Task: among 11 films with (10-10) faces, find one with an electron affinity of 3.45 eV ± 0.08 eV. Candidates are calculated one by one with HSE06@PBE in GPAW. The crystal structures had been relaxed beforehand with r2SCAN. For reference, the band gap of each candidate, known from previous calculations, is tabulated here.

| candidate | crystal structure | film | band gap (eV) |
|---|---|---|---|
| HgSe(10-10) | P3_121 | 9.8 Å | 1.944 |
| BP(10-10) | wurtzite | 16.5 Å | 1.201 |
| Ga6SbAs5(10-10) | P31m | 12.1 Å | 1.585 |
| LaYO3(10-10) | R32 | 5.2 Å | 3.697 |
| Mg3Se2S(10-10) | P-3m1 | 6.6 Å | 1.735 |
| SiSn(10-10) | wurtzite | 3.7 Å, H-capped | 2.083 |
| Cd3TeSe2(10-10) | P6_3mc | 7.6 Å | 1.758 |
| SiGe(10-10) | P6_3mc | 6.8 Å, H-capped | 1.673 |
| Al2GaB3N6(10-10) | P31m | 8.6 Å | 3.909 |
| ZnTe(10-10) | P6_3mc | 7.4 Å | 2.254 |
| GaP(10-10) | wurtzite | 6.6 Å | 2.209 |

Previous results show that, for films with (10-10) faces, the band gaps and electron affinities mostly move in opposite directions: a larger band gap goes with a smaller electron affinity. The choice was made accordingly.

The first candidate is GaP(10-10). Its electron affinity comes out as 3.55 eV.

The value exceeds the target. A larger band gap is chosen, that of ZnTe(10-10) (2.254 eV), giving 3.43 eV.

The crystal sought is therefore this one. No further candidates were examined.